The task is to find the biaxial strain in the (0001) plane for which the mean nearest-neighbour distance of WC (WC type) equals 2.2190 Å, allowing 0.0010 Å. Runs are done with PBEsol in GPAW. Possible settings for the runs: 0, +1, +2 and +3 % only.

Run 1, at 0 %, gives 2.1908 Å.

+1 % next, because the value is too low and stretching a crystal usually moves its atoms apart. Result: 2.2004 Å.

A straight line through the last two runs reaches the target at about +2.9 %. Nearest available setting is +3 %, which gives 2.2197 Å.

That meets the target of 2.2190 Å within tolerance. No further runs needed.